**A wanted density and where to find it among crystals that contain arsenic**

In this example we search 17 crystals that contain arsenic for a density of 5.565 g/cm³, allowing 0.200 g/cm³, and we calculate the density of one candidate at a time with LDA in VASP.

For each candidate the mean atomic mass is already known, as the following table shows.

```json
[
  {"candidate": "In2BAsP2 (P-3m1)", "mean atomic mass (u)": 62.89},
  {"candidate": "LiAsI4 (C2/m)", "mean atomic mass (u)": 98.24},
  {"candidate": "In4Sb2AsN (R3m)", "mean atomic mass (u)": 98.97},
  {"candidate": "BeSnAs2 (R3m)", "mean atomic mass (u)": 69.39},
  {"candidate": "Al2In2SbAs3 (R3m)", "mean atomic mass (u)": 78.77},
  {"candidate": "MgHfAs2 (R-3m)", "mean atomic mass (u)": 88.16},
  {"candidate": "CsHg4As3 (P4/mmm)", "mean atomic mass (u)": 145.00},
  {"candidate": "MgBe2As2 (P-3m1)", "mean atomic mass (u)": 38.43},
  {"candidate": "RbZn2AsSe (I-4m2)", "mean atomic mass (u)": 74.02},
  {"candidate": "GaInAs2 (Pmn2_1)", "mean atomic mass (u)": 83.60},
  {"candidate": "MoAsF (R3m)", "mean atomic mass (u)": 63.29},
  {"candidate": "BaSrPt2As2 (P-6m2)", "mean atomic mass (u)": 127.49},
  {"candidate": "In2AsP (R-3m)", "mean atomic mass (u)": 83.88},
  {"candidate": "RuAsO3 (R3m)", "mean atomic mass (u)": 44.80},
  {"candidate": "GaAlAs2 (P-4m2)", "mean atomic mass (u)": 61.64},
  {"candidate": "GaIn3As4 (P-43m)", "mean atomic mass (u)": 89.23},
  {"candidate": "MgGeAs2 (I-42d)", "mean atomic mass (u)": 61.69}
]
```

Our choice is guided by earlier results for crystals that contain arsenic, in which a higher mean atomic mass mostly went along with a higher density.

1. We start with RbZn2AsSe, whose density comes out as 4.560 g/cm³.
2. To raise the result, a candidate with a higher mean atomic mass is selected: GaIn3As4 (89.23 u), giving 5.678 g/cm³.

With this result inside the tolerance, we have found the crystal we were looking for.